### A target formation energy among crystals of three elements

There are 9 candidates, all crystals of three elements. The goal is a formation energy of −0.44 eV/atom, with a tolerance of 0.10 eV/atom. Calculations use PBEsol in VASP, one crystal at a time.

Earlier calculations give the mean nearest-neighbour distance of each candidate:

| candidate | structure | mean nearest-neighbour distance (Å) |
|---|---|---|
| Sn2OF5 | C2/m | 2.02 |
| In2MoB2 | Imm2 | 2.11 |
| NbAg5Sn2 | Pmm2 | 2.86 |
| InCuO | C2/m | 1.98 |
| HfSnO3 | R3m | 2.06 |
| GaAgC | half-Heusler | 2.36 |
| MgZn2O3 | C2/m | 2.12 |
| MgCo3O4 | Pm | 1.91 |
| NbGeSb | P4/nmm | 2.73 |

Earlier results cover crystals of three elements. In these, the formation energy is mostly higher where the mean nearest-neighbour distance is larger. The search uses this as a guide.

The search starts with GaAgC. The result is 1.10 eV/atom.

The value lies above the target. A candidate with a smaller mean nearest-neighbour distance is needed. InCuO, at 1.98 Å, gives −0.46 eV/atom.

The result matches −0.44 eV/atom. This crystal is the answer.